The aim is to find the strain along [001] under uniaxial stress giving ZrMo2O8 (C2/m) a transverse strain of 0.058 %, accurate to 0.010 %. Each run is an r2SCAN+D3(BJ) calculation in VASP. The runs are restricted to -1.6, -0.8, +0.8 and +1.6 %. No other settings can be used.

A first calculation at -1.6 % yields 0.152 %. The value so far is too high. Since a crystal that is stretched in one direction usually shrinks across it, the next run moves to +0.8 %, which gives -0.059 %.

The linear estimate based on the last two results is about -0.53 %, so the next run is at -0.8 %, the nearest available setting. It gives 0.062 %. This meets the target of 0.058 % within the tolerance, so no further runs are needed.